Locating a crystal with a given minimum direct gap among crystals that contain gallium

We have 10 crystals that contain gallium and want one with a minimum direct gap of 1.474 eV, give or take 0.100 eV. The minimum direct gap is obtained from HSE06 calculations in the unnamed code, for one candidate after another. The geometries used here come from an earlier relaxation with r2SCAN. The candidates and their known mean atomic masses are as follows.

```
candidate           mean atomic mass (u)
NaGaSnS4 (I-4)                     48.52
Ga6As5P (Cm)                       68.66
Ga2B3As5 (R3m)                     54.65
GaIn4Sb2P3 (Imm2)                  86.54
HfZnGa2N4 (I-42m)                  54.92
GaCuHg2Te4 (I-4)                  130.61
GaSb (zinc blende)                 95.74
AlGa4As2P3 (R3m)                   54.86
GaPSe2S2 (C2)                      53.79
Al3GaSb2AsP (Pm)                   62.51
```

We choose with a rule drawn from earlier results for crystals that contain gallium: a higher mean atomic mass mostly means a smaller minimum direct gap.

The first candidate is GaSb, with a minimum direct gap of 0.789 eV. Too low. The next candidate, GaIn4Sb2P3, has a lower mean atomic mass (86.54 u) and gives 0.421 eV. The result for GaIn4Sb2P3 moved away from the target, against the rule of thumb, so the mean atomic mass is evidently not all that counts. We continue the search. To bring the value up, we pick Al3GaSb2AsP, whose mean atomic mass of 62.51 u is lower. This yields 1.417 eV. That matches 1.474 eV within the tolerance, so this crystal is the one sought, found after three runs.